The task is to find a crystal with an ionisation energy of 7.0 eV, within 0.1 eV. There are 10 films with (010) faces to choose from. We calculate them one by one with PBEsol in CP2K 2026.2. The structures used here come from an earlier relaxation with PBE.

The table shows the band gap for each candidate. These values come from earlier calculations.

| candidate | crystal structure | film | band gap (eV) |
|---|---|---|---|
| Sc4AlInN6(010) | Cmmm | 13.4 Å | 0.35 |
| HfTiO4(010) | Pc | 5.0 Å | 3.31 |
| ZrTiN2O(010) | Cc | 10.8 Å | 1.51 |
| SnSiO4(010) | Cmmm | 6.5 Å | 1.55 |
| TaTlS3(010) | Pnma | 7.1 Å | 2.02 |
| HfGeO4(010) | Cmmm | 10.0 Å | 0.67 |
| Ta2O5(010) | Cmmm | 6.6 Å | 1.81 |
| Zr3HfO8(010) | Immm | 10.4 Å | 2.58 |
| HfSnO4(010) | Cmmm | 6.9 Å | 2.37 |
| HfTi2Si3C6(010) | Cm | 9.7 Å | 0.64 |

We choose the next candidate with a rule from earlier results. For films with (010) faces, the ionisation energy is mostly higher when the band gap is larger. First we calculate Ta2O5(010). Its ionisation energy is 5.7 eV. This lies below the target. So we move to a larger band gap. Zr3HfO8(010) has 2.58 eV and gives 7.1 eV. This crystal meets the target of 7.0 eV. The search ends after two runs.